**Picking one of the films with (001) faces by its ionisation energy**

In this exercise we look among 13 films with (001) faces for one with an ionisation energy of 5.062 eV, within 0.100 eV. The ionisation energy is calculated for one candidate at a time with AM05 in SIESTA 5.4.2. Earlier calculations already give the band gap for each candidate, as listed in the following table.

\begin{tabular}{lrrr}
\hline
candidate & crystal structure & film & band gap (eV) \\
\hline
Zn3AsP5(001) & – & 14 Å, As at the surface & 1.46 \\
ZnP2(001) & – & 14 Å, P at the surface & 1.58 \\
AgAsO2(001) & C2 & 12.6 Å & 2.32 \\
Zn3SbP5(001) & – & 14 Å, Sb at the surface & 1.29 \\
Sn(001) & diamond & 11.6 Å, H-capped & 0.44 \\
Si(001) & diamond & 8.2 Å, H-capped & 1.43 \\
MgS(001) & rock salt & 15.5 Å & 2.68 \\
PbF2(001) & Pnma & 7.8 Å & 4.40 \\
Ta2ZnO6(001) & P4\_2/mnm & 18.3 Å & 2.33 \\
YNbO4(001) & P2/c & 5.3 Å & 4.03 \\
RbReO4(001) & I4\_1/a & 9.7 Å & 4.24 \\
NaBr(001) & rock salt & 11.9 Å & 4.47 \\
ZrHfO4(001) & P2\_1 & 10.5 Å & 2.78 \\
\hline
\end{tabular}

Among films with (001) faces, earlier results show that the ionisation energy is mostly higher when the band gap is larger, which gives us a sensible order in which to test the candidates. The first candidate is ZnP2(001), and the calculation gives 4.772 eV. The result lies below the target. Following the rule of thumb, we pick a crystal whose band gap is larger, namely AgAsO2(001) (2.32 eV), and obtain 5.044 eV. So AgAsO2(001) is the crystal we were looking for, with a value of 5.044 eV, found after two runs.